Progress report: pressure and the lattice parameter a of HfAu2 (I4/mmm)

For HfAu2 (I4/mmm), I want to know at which pressure the lattice parameter a equals 3.487 Å to within 0.004 Å. I run GPAW with WC at a series of settings to find out. For this question I am limited to the settings 0, 3, 6 and 9 GPa, and I cannot place runs between them.

My first calculation was at 9 GPa. The result is 3.479 Å. The value so far was too low. Since pressure usually shortens the lattice parameters, I moved to 6 GPa, on the side this points to, and obtained 3.499 Å. The results for 6 GPa and 9 GPa, two neighbouring settings, bracket the target of 3.487 Å, but both are outside the tolerance, so the search ends without a match. My closest result is 3.479 Å, for 9 GPa. A straight line between the two results meets the target at about 7.8 GPa.